**Which pressure gives K3LiO2 (Pn-3m) the wanted volume per atom**

Target: a volume per atom of 18.135 Å³ for K3LiO2 (Pn-3m), within 0.300 Å³. The pressure is varied. Runs use PBEsol in Quantum ESPRESSO 7.5. Runs are available only at 0, 4, 8, 12 and 16 GPa.

The search starts at 0 GPa. The result is 18.793 Å³. The value is too high, and pressure lowers the volume per atom. So 4 GPa comes next. It gives 17.151 Å³. No setting meets the target. The target of 18.135 Å³ lies between the results for 0 GPa and 4 GPa, but neither is within the tolerance. The closest is 0 GPa, with 18.793 Å³. A straight line between the two results reaches 18.135 Å³ at about 1.6 GPa.